We look for the share of Ge replaced by Si at which the lattice parameter a of Ge (Cmcm) reaches 3.965 Å, within 0.008 Å, and answer this with Tersoff calculations in LAMMPS 22 Jul 2025. We restrict the search to 0, 25, 50, 87.5 and 100 %, since the setup allows runs at these settings only.

We begin with a run at 100 %, which gives 3.841 Å. Because the first run starts at the end of the available range and falls short of the target, the search continues only on the remaining side. Setting 87.5 % follows and yields 3.862 Å. By a linear estimate, the target lies at about 26 %. The run at 25 %, the nearest available setting, gives 3.960 Å. This lies within the tolerance, and the search closes after three runs.